## Searching films that contain germanium for a chosen ionisation energy

We look for a crystal among 12 films that contain germanium whose ionisation energy is 10.28 eV, within 0.20 eV. The ionisation energy is calculated with PBE0@PBE, using GPAW 26.7.0, for one candidate after the other. Note the two steps: the structures were relaxed with PBEsol, and the properties were calculated afterwards with a different method. The table below collects the band gap of the candidates, taken from earlier calculations.

| candidate | crystal structure | film | band gap (eV) |
|---|---|---|---|
| In2Ge2O7(110) | C2/m | 10.5 Å | 4.13 |
| Si3Ge(001) | P2/m | 20.1 Å, H-capped | 1.83 |
| Si5Ge(010) | Imm2 | 17.4 Å, H-capped | 2.02 |
| Ca4SiGe(101) | P4/mmm | 16.4 Å | 1.74 |
| GeSnO4(001) | P-42_1m | 6.1 Å | 3.77 |
| ZrGeSeO3(001) | – | 10 Å, Se at the surface | 2.00 |
| SiGeN2O(100) | P2_1 | 14.4 Å | 5.18 |
| MgGeSe3(11-20) | R3c | 9.9 Å | 2.22 |
| MgGeN2(11-20) | P3m1 | 16.0 Å | 2.54 |
| Mg4Be2Ge3(111) | – | 11 Å, Be at the surface | 1.40 |
| Si3Ge2(001) | C2/m | 5.3 Å, H-capped | 3.64 |
| SiGeO4(110) | I4_1md | 8.6 Å | 5.66 |

The choice of candidate is guided by earlier results for films that contain germanium, in which a larger band gap mostly came with a higher ionisation energy. The first candidate is MgGeN2(11-20), with an ionisation energy of 5.92 eV. The value lies below the target. We therefore choose a crystal with a larger band gap, namely SiGeO4(110) (5.66 eV), which gives 10.23 eV. That is close enough to 10.28 eV, and the search among the crystals is complete.